Which pressure puts the maximum zone-centre phonon frequency without LO shift of SiGe (P3m1) where I want it

Target for SiGe (P3m1): a maximum zone-centre phonon frequency without LO shift of 464.11 cm⁻¹, within 1.00 cm⁻¹. I change the pressure and calculate each setting with PBE in VASP. For this, I am restricted to runs at 0, 1, 2 and 4 GPa.

Starting at 4 GPa, I get 491.22 cm⁻¹. My starting point was already at the end of the range, and the result there was too high. That leaves only one direction to go, so the next run was 1 GPa, which gave 471.19 cm⁻¹. The last two runs, joined by a straight line, point to about −0.1 GPa. The closest I can take is 0 GPa, which gives 463.91 cm⁻¹. That matches 464.11 cm⁻¹ within tolerance. Done.